### Matching a target ionisation energy within films with (10-10) faces

Task: among 9 films with (10-10) faces, find one with an ionisation energy of 2.76 eV, within 0.10 eV. I compute one candidate at a time, using PW91 in GPAW. I relaxed all crystal structures with PBEsol before these calculations. Known band gaps of the candidates, from earlier calculations:

```
candidate           crystal structure    film  band gap (eV)
Al2Ga3InSb6(10-10)               P31m   6.6 Å            0.6
InSb(10-10)                  wurtzite  12.0 Å            0.6
LuF3(10-10)                     P-3m1  16.5 Å            6.6
BeO(10-10)                   wurtzite  11.7 Å            5.7
Al5GaN6(10-10)                   P31m  14.1 Å            3.0
Ga5InN6(10-10)                   P31m  14.6 Å            1.6
MgO(10-10)                   wurtzite  14.3 Å            3.0
AlIn5N6(10-10)                   P31m  10.4 Å            0.7
NaSrAs(10-10)                   P-62m  13.5 Å            0.5
```

Earlier results for films with (10-10) faces show that those with a larger band gap mostly have a higher ionisation energy. I use this to choose candidates. I start with AlIn5N6(10-10). Its ionisation energy comes out at 5.39 eV. That is above the target. Next is NaSrAs(10-10), with a smaller band gap of 0.5 eV. Result: 2.79 eV. That matches 2.76 eV, so the search ends here.